The question was at which pressure the lattice parameter a of MgF2 (rutile) reaches 4.5814 Å, within 0.0060 Å. We answered it with PBEsol calculations in VASP. Calculations could be set up at 0, 3, 6 and 9 GPa and at no other settings.

We started at 0 GPa, which gave 4.6254 Å.

Because pressure usually shortens the lattice parameters and the last result was too high, the next setting followed directly: 3 GPa. Its run gave 4.5787 Å.

This was within the tolerance, so the search ended after two runs.

Between the runs, interpolation placed exactly 4.5814 Å at about 2.83 GPa.